We seek the number of layers at which Ga2TeSe (P6_3mc) has a minimum direct gap of 0.867 eV, within 0.040 eV. The answer comes from LDA calculations in CP2K. The geometries come from an earlier relaxation with r2SCAN+D3(BJ). Only the settings 1, 2, 3 and 4 layers are available for runs.

The search begins at 1 layer, with a result of 1.175 eV. The search started from an extreme setting. That run gave a value that was too high. All remaining settings therefore lie on one side. The next choice was 3 layers, which gave 0.594 eV. The results at 1 layer and 3 layers lie on either side of the target. The next setting, 2 layers, lies between them. It gives 0.851 eV. This matches the target within the tolerance, so the search ends after three runs.